Our target is a longitudinal speed of sound of 7.3 km/s, with a tolerance of 0.3 km/s. The candidates are 13 crystals of space group P3m1. We compute their longitudinal speeds of sound one by one with PBE in CP2K 2026.2.

The mean atomic mass of each candidate is already known. It is listed below.

```
candidate  mean atomic mass (u)
Cd2SeS                       84
B3SbAsP                      43
Si4GeC                       33
ZnCd2Se3                     88
AlB2AsP2                     31
CdHg2Te3                    149
CdHgTeS                     118
Al3SbAs2                     59
AlBPN                        21
GaBPN                        31
Al2InBi3                    133
B2PN                         17
AlB2SbP2                     39
```

Earlier results for crystals of space group P3m1 show a trend. Those with a higher mean atomic mass mostly have a lower longitudinal speed of sound. We use this to guide the choice.

1. Step 1: calculate GaBPN. The result is 8.5 km/s.
2. We are above the target. We therefore move to a higher mean atomic mass. The candidate B3SbAsP has 43 u and gives 7.5 km/s.

This lies within the tolerance. The search therefore stops at this crystal.